# The mean nearest-neighbour distance of crystals that contain oxygen and the search for a target value

The search is among 16 crystals that contain oxygen. The target is a mean nearest-neighbour distance of 1.985 Å, within 0.020 Å. Calculations are made singly, with LDA in ABINIT 10.8.3.

Known values of mean atomic mass are given for all candidates in the following table.

| candidate | mean atomic mass (u) |
|---|---|
| Si2GeSnO8 (Cmmm) | 31.3 |
| SnO2 (P4_2/nmc) | 50.2 |
| Sr2ZrTiO6 (Fm-3m) | 41.0 |
| AlIn3O6 (R3) | 46.7 |
| ZrSiO4 (I4_1/a) | 30.6 |
| CaZnSi2O6 (C2/c) | 25.8 |
| PbO (rock salt) | 111.6 |
| BaMoO4 (I4_1/a) | 49.5 |
| HfSnO4 (Cmmm) | 60.2 |
| YAl2InO6 (R32) | 35.4 |
| Li2TeO3 (Cc) | 31.6 |
| Sr2ZrTiO6 (P4mm) | 41.0 |
| SrHgO2 (R-3m) | 80.1 |
| Li8TiO6 (P6_3cm) | 13.3 |
| BaTi2PbO6 (P4mm) | 53.6 |
| Ba2ScNbO6 (Fm-3m) | 50.9 |

Earlier results for crystals that contain oxygen show that those with a higher mean atomic mass mostly have a larger mean nearest-neighbour distance. This is used to guide the choice.

The search begins with BaTi2PbO6. It gives 2.064 Å. The result is too high. A lower mean atomic mass is therefore sought. AlIn3O6 is chosen (46.7 u), and it gives 1.972 Å. The crystal sought has therefore been found.